Find the biaxial strain in the (010) plane for which the density of Ge2SiN4 (P2_1/m) is 4.792 g/cm³, to within 0.008 g/cm³. The density comes from SevenNet-l3i5+D3(BJ) calculations in SevenNet 0.13.0. The available settings are -2.4, -1.6, -0.8 and 0 %. There are no runs at any other setting.

At 0 %, the result is 4.627 g/cm³. The value so far is too low. Since stretching a crystal usually lowers its density, the next setting to try is −0.8 %, on the side that this points to. It gives 4.683 g/cm³. Draw a straight line through the last two points: it hits the target near −2.36 %. We take −2.4 %, the closest setting, and get 4.796 g/cm³. Inside the tolerance. The search finishes after three runs.

Written out in one place, the runs above in the order they were made:

```
strain (%)  density (g/cm³)
0                     4.627
−0.8                  4.683
−2.4                  4.796
```